The question is which shear strain ε_xz brings the energy above the undeformed crystal of PbO2 (rutile) to 0.7 meV/atom, within 0.1 meV/atom. Runs with PBE in the unnamed plane-wave code are used to find it. Each calculation must use one of the settings +0.33, +0.67, +1, +1.33 and +1.67 %. Settings outside this list are not available.

The search begins at +0.33 %, which gives 0.1 meV/atom.

The value obtained so far was too low. It is known that the energy rises as the crystal is deformed further. The next run therefore used +1 %, on the side this points to. It gave 0.7 meV/atom. The result meets the target of 0.7 meV/atom within the tolerance. No further run is needed, and the search ends after two runs.